The question is at which biaxial strain in the (001) plane the volume per atom of MnFe2Ni9 (Cmmm) reaches 10.544 Å³, within 0.007 Å³. I answer it with PBEsol calculations in VASP. Runs are available only at -1.5, -1, -0.5 and 0 %.

A first calculation at 0 % yields 10.685 Å³.

Status: the value is too high. From physics, stretching a crystal usually gives it more volume. I therefore ran -0.5 % next, which returned 10.640 Å³.

From the last two runs, a linear estimate points to about -1.57 %, so I chose -1.5 % as the nearest available setting. It gives 10.543 Å³.

That meets the target within tolerance. I ended the search after three runs.

All runs from the steps above appear below in chronological order.

<table>
<tr><th>strain (%)</th><th>volume per atom (Å³)</th></tr>
<tr><td>0</td><td>10.685</td></tr>
<tr><td>-0.5</td><td>10.640</td></tr>
<tr><td>-1.5</td><td>10.543</td></tr>
</table>